## Adjusting the pressure until SrCaSn2O6 (P4/mmm) has the wanted lattice parameter c

For SrCaSn2O6 (P4/mmm), I look for the pressure at which the lattice parameter c comes to 8.07 Å, within 0.01 Å, using MACE-MPA-0 in MACE 0.3.16. I can run the calculations at 0, 1.5, 3 and 6 GPa and at no other settings.

The first result, at 0 GPa, is 8.17 Å. The value so far is too high. Since pressure usually shortens the lattice parameters, I move to 3 GPa, which gives 8.12 Å.

A straight line through the last two runs reaches the target at about 6.0 GPa. The nearest setting available is 6 GPa, and it gives 8.07 Å. This meets the target 8.07 Å within the tolerance, so no further runs are needed.